The question was which of 11 films that contain silicon has a work function of 4.951 eV, within 0.060 eV. The work function had to be calculated with PBEsol in VASP for one candidate at a time.

As a starting point, here are the mean nearest-neighbour distances of the candidates from earlier calculations.

\begin{tabular}{lrrr}
\hline
candidate & crystal structure & film & mean nearest-neighbour distance (Å) \\
\hline
PtSi(010) & Pnma & 7.2 Å & 2.3721 \\
CoNiMoSi3(11-20) & R3m & 5.7 Å & 2.2879 \\
CoNi2Si6(001) & Immm & 11.3 Å & 2.2942 \\
Cu3Si(100) & – & 7 Å, Cu at the surface & 2.4244 \\
HfPdSi(001) & Pnma & 11.3 Å & 2.5469 \\
AlNi2Pt2Si3(010) & – & 11 Å, Al at the surface & 2.3441 \\
NiRuSi4(11-20) & R-3m & 3.9 Å & 2.3251 \\
HfPtSi2(010) & Pmc2\_1 & 6.8 Å & 2.5016 \\
LaSi(010) & Pnma & 7.9 Å & 2.7434 \\
ZrSi(110) & NiAs type & 9.6 Å & 2.6678 \\
TiPdSi2(100) & Pmn2\_1 & 7.8 Å & 2.4935 \\
\hline
\end{tabular}

Earlier results for films that contain silicon show that those with a larger mean nearest-neighbour distance mostly have a smaller work function. I used this to guide the choice of candidates. For ZrSi(110), the first candidate, the result was 4.408 eV. The result being too low, the next candidate was HfPdSi(001), which has a smaller mean nearest-neighbour distance (2.5469 Å). It gave 3.962 eV. Contrary to the rule of thumb, HfPdSi(001) moved the result away from the target. The mean nearest-neighbour distance clearly does not decide the matter alone, and the search went on. As the value was too low, I moved to CoNi2Si6(001), whose mean nearest-neighbour distance of 2.2942 Å is smaller. It gave 4.908 eV. This crystal is therefore the one sought, found after three runs.